### Finding the pressure that gives TaC (rock salt) the wanted change in volume per atom

At what pressure does TaC (rock salt) reach a change in volume per atom of −3.99 %, within 0.10 %? To find out, I run calculations with LDA in GPAW. Runs are possible only at the following settings: 4, 8, 12 and 16 GPa.

I start at 12 GPa, which gives −3.08 %.

This is above the target. To see how the value responds, I run at 4 GPa as well and get −1.08 %.

The straight line through the two latest points crosses the target at roughly 15.6 GPa. At 16 GPa, the nearest setting, the value is −4.01 %.

The result is within the tolerance, so no further runs are needed. The search took three runs in total.